Which pressure gives GeSnC14 (P-4m2) a density of 5.318 g/cm³, within 0.010 g/cm³, is determined here by calculations with GFN1-xTB in tblite. Runs could be performed at 0, 4, 8 and 16 GPa and at no other settings.

The first run, at 0 GPa, gives 5.106 g/cm³. The value so far was too low. Since pressure raises the density, the next run moved to 4 GPa, which gave 5.160 g/cm³.

The last two runs, joined by a straight line, point to about 15.7 GPa. The closest available setting, 16 GPa, gives 5.313 g/cm³. That result is within the tolerance, and no further runs were needed.